We want to know at which strain along [0001] under uniaxial stress the band gap of Zn5CdS6 (R3m) reaches 1.50 eV, within 0.01 eV. We answer this with PBEsol calculations in VASP. Runs are available at -1, 0, +1 and +2 % and at no other settings.

At 0 %, the starting point, the calculation yields 1.56 eV. The value lies above the target. One point does not show the direction of change, so we try +2 % next and get 1.44 eV.

Drawing a straight line through the last two points puts the target near +1.0 %. We run the closest available setting, +1 %, and obtain 1.50 eV. This is within the tolerance, so the search is complete.

The following table gathers the runs described above, kept in the order in which they were done.

| strain (%) | band gap (eV) |
|---|---|
| 0 | 1.56 |
| 2 | 1.44 |
| 1 | 1.50 |